The target is a Young's modulus of 268.26 GPa within 9.00 GPa. Candidates are 8 crystals of space group Fm-3m, calculated successively with AM05 in SIESTA.

From earlier calculations, the candidates have the following formation energies:

```
candidate   formation energy (eV/atom)
LiAg7                           −0.059
Ba2TaAlO6                       −3.113
RbKCd2F6                        −2.463
Ba2NbAlO6                       −3.153
Sr2TiSnO6                       −2.761
K2TaSbO6                        −2.077
CsRbCd2Br6                      −1.354
Ba6GeSnO2                       −1.493
```

Earlier results for crystals of space group Fm-3m show that a higher formation energy mostly goes with a lower Young's modulus, which guides the choice. We start with LiAg7, whose Young's modulus comes out as 99.77 GPa. Since the value lies below the target, we turn to Ba6GeSnO2, whose formation energy is lower at −1.493 eV/atom. It gives 67.46 GPa. Ba6GeSnO2 departs from the expected trend, moving away from the target. Factors beyond the formation energy matter, and the search continues. Since the value lies below the target, we turn to Ba2NbAlO6, whose formation energy is lower at −3.153 eV/atom. It gives 277.20 GPa. This crystal fulfils the requirement, and the search is complete after three runs.